The question: which of 12 crystals that contain sulfur has a shear modulus of 12.19 GPa, within 0.90 GPa? The shear modulus is calculated with SevenNet-0 in SevenNet 0.13.0, for one candidate at a time. The table shows the formation energy for every candidate, taken from earlier calculations.

| candidate | structure | formation energy (eV/atom) |
|---|---|---|
| CaSnSO2 | P4/mmm | -1.56 |
| Mg6ZnS7 | R-3m | -1.29 |
| Ga2Se2S | Cm | -0.61 |
| Rb2Cu3S4 | Fmmm | -0.49 |
| ZnAg2SiS4 | I-42m | -0.47 |
| Li6Hf2S7 | C2/c | -1.45 |
| Pb3SeS2 | P-3m1 | -0.55 |
| K2TaVS6 | P4/mmm | -0.80 |
| Zn2Cd2SeS3 | P3m1 | -0.68 |
| Cd5TeSe2S2 | I-4m2 | -0.59 |
| MgHg5Se3S3 | P3m1 | -0.36 |
| Na2YS2F | Cmmm | -1.97 |

Earlier results for crystals that contain sulfur show a pattern. Those with a higher formation energy mostly have a lower shear modulus. This guides our choice.

1. Our first choice is Zn2Cd2SeS3. The calculation gives 17.36 GPa.
2. That is too high. So we pick a crystal with a higher formation energy: Rb2Cu3S4, whose formation energy is -0.49 eV/atom. It gives 7.46 GPa.
3. A straight line through the last two results puts the target at a formation energy of about -0.58 eV/atom. Of the candidates left, Cd5TeSe2S2 comes nearest, at -0.59 eV/atom, and it gave 12.54 GPa.

So this crystal is the one sought. We stop here.